### Which of the crystals of space group Cm has the wanted effective electron mass

Here, 11 crystals of space group Cm are candidates, and the task is to find one whose effective electron mass is 0.645 mₑ, within 0.020 mₑ. Effective electron mass is calculated for each in turn with LDA in GPAW 26.7.0. All calculations start from structures relaxed with rev-vdW-DF2. For the candidates, earlier calculations provide the band gap listed here.

```
candidate   band gap (eV)
CdSnIBr3            1.874
AlB4N5              1.844
Sn8Se3S5            0.701
SrSn3O4             0.786
ZnSnO2              1.638
ZnPb3O4             0.770
ZnSn3O4             1.134
CdSnI3Br            1.543
Ge6Sn2SeS7          0.876
GaInS2              1.249
Sn8Se5S3            0.671
```

For crystals of space group Cm, earlier results indicate that the effective electron mass is mostly larger where the band gap is larger, which informs the choice of candidate. Starting with ZnPb3O4, the effective electron mass comes out as 0.584 mₑ. Too low. Next comes Ge6Sn2SeS7, whose band gap is larger at 0.876 eV, and it gives 0.236 mₑ. Contrary to the rule of thumb, the value for Ge6Sn2SeS7 is further from the target, so more than band gap matters. The search proceeds. Since the result is too low, AlB4N5 is chosen for its larger band gap (1.844 eV). It gives 0.862 mₑ. Drawing a straight line through the last two results points to a band gap of about 1.508 eV. CdSnI3Br, with 1.543 eV, is nearest among those left and gives 0.541 mₑ. Using a straight line through the last two results, the target band gap is about 1.641 eV. Among the remaining candidates ZnSnO2 is closest, at 1.638 eV, and yields 0.650 mₑ. The search is complete, since this crystal's result is within the tolerance.